Which of 9 crystals of space group Cm reaches a band gap of 3.417 eV? A deviation of up to 0.050 eV is accepted. The candidates are calculated one after the other, using PBEsol in SIESTA. Each crystal structure was first relaxed with PBE. The present values were calculated afterwards. Known mean atomic masses of the candidates:

| candidate | mean atomic mass (u) |
|---|---|
| Al3BSb4 | 72 |
| Ge2BiSbTe5 | 124 |
| Cs4Sb3As3 | 112 |
| Al3BAs4 | 49 |
| Co4NiCu | 60 |
| Ga3InO6 | 42 |
| Al3GaO6 | 25 |
| In2B2AsN3 | 46 |
| Al3BP4 | 27 |

The choice of candidates relies on earlier results for crystals of space group Cm. There, the band gap mostly falls as the mean atomic mass rises. Those with a higher mean atomic mass mostly have a smaller band gap. The first candidate is Al3BAs4. Its band gap comes out as 0.378 eV. The value lies below the target. So the next candidate should have a lower mean atomic mass. Al3BP4 is chosen, at 27 u. Its result is 0.790 eV. Since the value is too low, Al3GaO6 follows. Its mean atomic mass of 25 u is lower. The calculation gives 3.392 eV. The tolerance is met. This crystal is the result of the search.